The mean nearest-neighbour distance of BN (zinc blende) should come to 1.552 Å, within 0.001 Å. The biaxial strain in the (001) plane that achieves this is sought with PBE in SIESTA. The available settings are -2.4, -1.6, -0.8 and 0 %, and nothing in between can be run.

Run one: 0 %, giving 1.572 Å. Because stretching a crystal usually moves its atoms apart, a value that is too high calls for a move toward −1.6 %. There the result is 1.559 Å. From the last two runs, a linear estimate gives roughly −2.46 %. −2.4 % is the nearest setting on offer, and it yields 1.552 Å. That is within the tolerance of the target, so the search ends.